### Screening crystals that contain hafnium for a target band gap

Among 12 crystals that contain hafnium, we search for one with a band gap of 5.08 eV within 0.30 eV, calculating each candidate separately with HSE06 in VASP. Structural relaxation was not part of these runs: it had been done before with PBEsol. For every candidate, the mean atomic mass is known in advance:

```
candidate           mean atomic mass (u)
HfTi2WO8 (Pmmm)                    48.84
Ba2HfPbO6 (Fm-3m)                  75.63
HfC (P6_3mc)                       95.25
Hf3SiO8 (Immm)                     57.63
ZrHfSiGeO8 (I-4m2)                 41.54
Hf3SnO8 (P3m1)                     65.18
HfTeH2 (P4/mmm)                    77.03
ZrHfS4 (P-4m2)                     66.33
Zr2HfTiO8 (I-4)                    44.73
HfSiGeO6 (P1)                      41.69
BaHf2PbO6 (Amm2)                   79.75
ZrHf3O8 (Pmm2)                     62.89
```

Here we rely on earlier results for crystals that contain hafnium, in which a higher mean atomic mass mostly goes together with a smaller band gap.

The first candidate is HfSiGeO6, whose band gap comes out as 6.31 eV.

To bring the value down, HfTi2WO8 is calculated (mean atomic mass 48.84 u, higher): 0.00 eV.

Too low, then. Next is Zr2HfTiO8, whose mean atomic mass of 44.73 u is lower, and it yields 5.05 eV.

That result matches the target of 5.08 eV, and the search stops after three runs.